## Which of the films that contain indium has the wanted electron affinity

This entry searches 12 films that contain indium for one with an electron affinity of 4.340 eV, within 0.080 eV. Each candidate is calculated in turn with PW91 in SIESTA 5.4.2. Each crystal structure had first been relaxed with PBEsol, and these calculations build on that. For each candidate, the band gap is known from earlier calculations:

```
candidate	crystal structure	film	band gap (eV)
AlInSe3(11-20)	R3c	6.6 Å	0.741
In2O3(100)	C2/m	17.4 Å	0.779
InAs(110)	zinc blende	6.5 Å	0.459
AlInSi2O7(001)	–	9 Å, In at the surface	2.194
GaIn2SbAs2(11-20)	P3m1	6.5 Å	0.343
Al5In2N7(110)	–	11 Å, In at the surface	0.533
In2SbP(11-20)	P3m1	8.7 Å	1.213
GaIn4Sb5(100)	Imm2	9.1 Å	0.793
In3SbAs2(100)	I-4m2	6.6 Å	0.245
Ga2In2As3P(010)	Cm	4.1 Å	1.738
GaInN2(010)	Cm	6.7 Å	1.004
YSc2InN4(100)	I-4m2	4.6 Å	1.069
```

In earlier results for films that contain indium, the ones with a larger band gap mostly had a smaller electron affinity. This serves as a guide for the search. The first crystal calculated is YSc2InN4(100). Its electron affinity is 2.283 eV. The value falls short, so the search turns to In3SbAs2(100), whose band gap is smaller at 0.245 eV. Its result is 4.385 eV. This is the crystal that was being looked for, so the search ends here.